We are looking for a crystal among 10 films that contain carbon whose electron affinity is 1.74 eV, to within 0.10 eV. Each candidate is calculated with PBEsol in GPAW 26.7.0, one after the other. We did not relax the structures with the same method. They had been relaxed with PBE before these calculations. Previous calculations supply the band gap of each candidate. They are summarised in the following table.

| candidate | crystal structure | film | band gap (eV) |
|---|---|---|---|
| SiSnC2(11-20) | P6_3mc | 8.4 Å | 0.36 |
| SiGe2Sn3C6(010) | Cm | 15.3 Å | 0.45 |
| NaLiC2(100) | Imm2 | 6.1 Å | 3.30 |
| HfSiC2(11-20) | P6_3mc | 8.3 Å | 1.05 |
| Ge3C(11-20) | R3m | 3.7 Å | 0.49 |
| VTlC2(11-20) | R3m | 7.0 Å | 0.21 |
| Si4GeC(010) | Cm | 3.6 Å | 0.83 |
| GeSn2C(11-20) | R3m | 4.0 Å | 0.46 |
| CaBe2CS(11-20) | P3m1 | 3.4 Å | 1.18 |
| Si2GeC(100) | Pmn2_1 | 8.4 Å | 0.32 |

We let earlier results guide the search. For films that contain carbon, those with a larger band gap have mostly shown a smaller electron affinity.

A first run for VTlC2(11-20) yields 3.64 eV. Too high. We therefore moved to a larger band gap and took HfSiC2(11-20), with 1.05 eV. It yields 2.83 eV. The target lies lower, so we went to a crystal with a larger band gap: CaBe2CS(11-20), at 1.18 eV, which gives 1.73 eV. With this value inside the tolerance, the search is complete and this crystal is the answer.